Which of the crystals that contain indium has the wanted basal-plane phonon-limited hole mobility at 300 K

Among 10 crystals that contain indium, I looked for one with a basal-plane phonon-limited hole mobility at 300 K of 93.6 cm²/(V s), within 10.0 cm²/(V s). I calculated the basal-plane phonon-limited hole mobility at 300 K with PBEsol in Quantum ESPRESSO 7.5, one candidate at a time. The mobility also draws on other calculations: HSE06 bands from VASP, and GGA electron–phonon couplings from Quantum ESPRESSO.

From earlier calculations I already have the effective hole mass of every candidate. They are listed here:

| candidate | structure | hole mass (mₑ) |
|---|---|---|
| GaInP2 | R3m | 0.16 |
| InBSbP | R3m | 0.15 |
| ScAl2InN4 | R-3m | 0.69 |
| AlInAs2 | R3m | 0.09 |
| ScAl2InN4 | R3m | 0.70 |
| YScIn2N4 | R3m | 0.41 |
| AlIn2N3 | I-4m2 | 0.18 |
| YScInN3 | P3m1 | 0.58 |
| Al2InBN4 | P-42m | 0.52 |
| AlInAs2 | P-4m2 | 0.11 |

Earlier results show that, among crystals that contain indium, a larger effective hole mass mostly goes with a lower basal-plane phonon-limited hole mobility at 300 K. This guided which candidate I tried next.

First I calculated ScAl2InN4 (R-3m) and got 48.3 cm²/(V s).

To bring the value up, I turned to a crystal with a smaller effective hole mass. That was YScInN3, at 0.58 mₑ, which gave 98.8 cm²/(V s).

Since this result is within the tolerance, I stopped here. This is the crystal the search was for.